Share of Hf replaced by Zr and the lattice parameter a of HfN (rock salt)

For HfN (rock salt), the share of Hf replaced by Zr is sought that gives a lattice parameter a of 4.551 Å to within 0.003 Å. Each setting is evaluated with PET-OMat-S in UPET 0.3.1. Runs can be carried out at 0, 25, 50, 75 and 100 %, and at no other settings.

For the first run, at 50 %, the value obtained is 4.564 Å. Because the value exceeds the target and one run gives no direction, the next calculation is made at 100 %, with the result 4.596 Å.

From a straight line through the latest two points, the target is expected at about 30 %. The next run therefore uses 25 %, the closest available setting, and yields 4.549 Å. That value is acceptable, and the search is complete.